### Which of the crystals of the CdI2 type has the wanted Fermi velocity

Which of 13 crystals of the CdI2 type has a Fermi velocity of 1.5 ×10⁵ m/s, within 0.2 ×10⁵ m/s? To find out, I calculated the Fermi velocity with LDA in FLEUR for one candidate after another. All structures come from an earlier relaxation with rev-vdW-DF2, and I used them as they were. Each candidate is listed below with its mean atomic mass, known in advance.

```
candidate,mean atomic mass (u)
CrSe2,70
CoN2,29
WSe2,114
CuBr2,74
PtSe2,118
CoO2,30
PtTe2,150
FeBr2,72
NiTe2,105
PdSe2,88
PdS2,57
CrS2,39
TaSe2,113
```

For crystals of the CdI2 type, the earlier data suggest a pattern: the mean atomic mass and the Fermi velocity mostly rise together. So when I needed a higher Fermi velocity, I looked at candidates with a higher mean atomic mass.

1. First I calculated FeBr2 and got 1.1 ×10⁵ m/s.
2. Since the result was too low, the next candidate needed a higher mean atomic mass. I chose CuBr2, with 74 u, and got 1.5 ×10⁵ m/s.

The value is close enough to 1.5 ×10⁵ m/s, so this crystal is the one I wanted, found after two runs.